# Finding a crystal with a chosen band gap among crystals of space group R3m

For a set of 8 crystals of space group R3m, the task is to find one with a band gap of 0.57 eV, within 0.05 eV. Candidates are calculated one by one with HSE06+D3 in VASP. Earlier calculations give the following values of volume per atom for the candidates.

```
candidate  volume per atom (Å³)
InBiS3                     24.4
InBi3S6                    25.4
Sb2TeSe2                   28.5
GaSe                       25.0
InBiTe3                    32.9
InBiSe3                    27.3
MoH3F3                      8.3
WS2                        18.0
```

For crystals of space group R3m, earlier results show that a larger volume per atom mostly goes with a smaller band gap, and the choice of candidates followed this trend. We start with InBiSe3, which gives a band gap of 1.32 eV. Too high, so a crystal with a larger volume per atom is tried: InBiTe3, at 32.9 Å³, which gives 0.55 eV. This is within the tolerance, and the search ended after two runs with this crystal.